Matching a target minimum direct gap within crystals of four elements

Among 11 crystals of four elements, you look for a minimum direct gap of 1.30 eV, with a tolerance of 0.10 eV. The calculations run one by one in GPAW with PBEsol. For each candidate we already know the formation energy from previous calculations, as the table shows.

| candidate | structure | formation energy (eV/atom) |
|---|---|---|
| Y4Sc3InN8 | P2/m | -1.648 |
| Ba3TiAl2O8 | Cm | -2.833 |
| K2LuAuI6 | Fm-3m | -1.198 |
| Mg6TeSeS4 | P3 | -1.276 |
| NaAg2PS4 | I-42m | -0.442 |
| Cs2LiInCl4 | P4mm | -1.656 |
| MgHfAl2O6 | R32 | -3.007 |
| MgInAsSe | R3m | -0.652 |
| Cs2NaInF6 | Fm-3m | -2.757 |
| HfTiN2F2 | P-4m2 | -2.132 |
| ZrAl2PbO6 | R32 | -2.604 |

For crystals of four elements, previous calculations show that formation energy and minimum direct gap mostly move in opposite directions. A higher formation energy thus points to a smaller minimum direct gap, and we choose accordingly. The search begins with Cs2NaInF6. The calculation yields a minimum direct gap of 5.58 eV. Since the value exceeds the target, MgInAsSe comes next, with a higher formation energy of -0.652 eV/atom. It gives 0.55 eV. From a linear estimate, the target sits at a formation energy of about -0.966 eV/atom. K2LuAuI6, with -1.198 eV/atom, is the nearest candidate left and gives 1.28 eV. The value is close enough to 1.30 eV, so this crystal is the answer.